A volume per atom of 15.396 Å³, to within 0.600 Å³, is wanted from among 13 crystals of four elements. The volume per atom is worked out in UPET 0.3.1 with PET-OMat-S, one crystal at a time.

Each candidate's mean atomic mass is known beforehand. The values are as follows.

```
candidate,mean atomic mass (u)
Cd2Ni6HgPb3 (P-6m2),116.60
BaGaCuP2 (I-4m2),66.51
TiCoNiRu (F-43m),66.64
ScFeBi2O6 (R3),61.48
VPb2SbO6 (P4/mmm),68.31
SrLaFe2O5 (P4/mmm),46.47
Mn3Co3Ni2N2 (P-4m2),48.70
Zn2PbAsP (P4mm),88.77
ZrCuSiP (P4/nmm),53.46
In2CuAuSn4 (P-3m1),120.62
Cd2Co3Ni3N2 (Pmmm),60.57
AlIn2SbAs4 (P3m1),84.76
Cu2ZnSnS4 (Ama2),54.93
```

Earlier results suggest a rule for crystals of four elements. Those with a higher mean atomic mass mostly show a larger volume per atom, and the next candidate is picked accordingly.

1. The first candidate is BaGaCuP2, with a volume per atom of 20.849 Å³.
2. Since the value is too high, SrLaFe2O5 is chosen for its lower mean atomic mass of 46.47 u. Its result is 13.642 Å³.
3. A straight line through the last two results puts the target at a mean atomic mass of about 51.35 u. Of those left, ZrCuSiP comes nearest (53.46 u) and gives 15.268 Å³.

That result meets the target of 15.396 Å³, and the search stops after three runs.